Crystals that contain nitrogen: locating a target mean nearest-neighbour distance

We seek, among 10 crystals that contain nitrogen, a crystal whose mean nearest-neighbour distance is 2.0755 Å to within 0.0080 Å. Each candidate is calculated in turn using MACE-MPA-0 in MACE.

Known values of the mean atomic mass for the candidates are as follows.

| candidate | structure | mean atomic mass (u) |
|---|---|---|
| Hf3W2MoC3N3 | P31m | 89.76 |
| ZrNb2Ru2N5 | Imm2 | 54.92 |
| Nb2SiN3 | P-3m1 | 42.65 |
| Al3GaPN3 | P3m1 | 27.96 |
| ZrHfTi2N4 | C2/m | 52.68 |
| MgGeAsN | P3m1 | 46.47 |
| Sc2GaInN4 | Pm | 41.31 |
| HfW5N6 | P-31m | 98.48 |
| CuCSN | P6_3mc | 30.41 |
| Ga3InN4 | I4/mmm | 47.50 |

The choice is guided by a trend seen in earlier results for crystals that contain nitrogen: a higher mean atomic mass mostly comes with a larger mean nearest-neighbour distance.

The first candidate is Ga3InN4. Its mean nearest-neighbour distance comes out as 2.1306 Å.

The result exceeds the target. We therefore choose Sc2GaInN4, whose mean atomic mass is lower (41.31 u), and obtain 2.0452 Å.

Drawing a straight line through the last two points gives a target mean atomic mass of about 43.51 u. The candidate closest to this is Nb2SiN3, with 42.65 u. It yields 2.0812 Å.

The condition is satisfied, and the search is complete after three runs.